### SnC (zinc blende): thickness of a hydrogen-capped film with (110) faces for a specified minimum direct gap

At which thickness of a hydrogen-capped film with (110) faces does SnC (zinc blende) have a minimum direct gap of 3.0 eV, within 0.1 eV? This is determined with HSE06@PBE calculations in GPAW 26.7.0. All structures had been relaxed with PBEsol before these calculations. The available settings are limited to 5.3, 7.1, 8.9 and 10.7 Å. No other values can be run.

Starting at 8.9 Å gives 2.6 eV.

The first value was too low. A run at 7.1 Å, made to find the direction, gives 3.0 eV. The result lies within the tolerance, and no further runs are needed.